The question is which biaxial strain in the (100) plane gives SiO2 (rutile) a mean nearest-neighbour distance of 1.761 Å, to within 0.002 Å. I answered it with PBEsol+D3 calculations in SIESTA. Runs are only available at -1.6, -0.8, 0, +0.8 and +1.6 %.

Starting at 0 %: 1.769 Å. The value is too high, and since stretching a crystal usually moves its atoms apart, the next run uses −0.8 %. It gives 1.761 Å. That meets the target of 1.761 Å within the tolerance, so no further runs are needed.